At which strain along [0001] under uniaxial stress does the band gap of MoSe2 (P6_3/mmc) reach 1.346 eV, within 0.010 eV? Calculations with HSE06+D3(BJ) in VASP 6.6.1 answer this. The structures used here are those relaxed with r2SCAN+D3(BJ). Runs can be performed at -3, -2, -1 and 0 % and at no other setting.

The first run, at 0 %, gives 1.369 eV. Since the first run, at an extreme setting, came out too high, only the settings on one side remain. Setting -1 % follows and gives 1.312 eV. The search ends without a match. Settings -1 % and 0 % are neighbours whose results bracket 1.346 eV, yet both fall outside the tolerance. Closest is 0 %, at 1.369 eV, and a straight line between the two results meets the target near -0.4 %.